We are looking for a crystal among 8 crystals that contain gallium whose bulk modulus is 64.4 GPa, to within 1.0 GPa. Each candidate is calculated with PET-OMAD-S in UPET, one after the other.

For each candidate, the formation energy is known from previous calculations, as listed below.

| candidate | formation energy (eV/atom) |
|---|---|
| AlGaInSb3 (P1) | -0.096 |
| GaIn3As3N (Pmm2) | -0.066 |
| Ga4Bi2SbP (I-42m) | -0.059 |
| GaInP2 (R3m) | -0.269 |
| Al2GaSbAs2 (P3m1) | -0.256 |
| AlGaS3 (C2/m) | -0.885 |
| Ga7P3N4 (R3m) | -0.296 |
| Al2GaIn2P5 (Cm) | -0.377 |

A useful guide comes from earlier results for crystals that contain gallium: where the formation energy is higher, the bulk modulus is mostly lower.

Our first calculation was for Al2GaSbAs2. Its bulk modulus is 59.1 GPa. The target lies higher, so we went to a crystal with a lower formation energy: Ga7P3N4, at -0.296 eV/atom, which gives 116.0 GPa. The target lies lower, so we went to a crystal with a higher formation energy: GaInP2, at -0.269 eV/atom, which gives 70.1 GPa. The search has ended without a match. Taken together, the results so far and the rule that guided the search place the wanted crystal at formation energy between -0.269 eV/atom and -0.256 eV/atom, but none of the untried candidates falls in that range. The nearest result came from Al2GaSbAs2, at 59.1 GPa.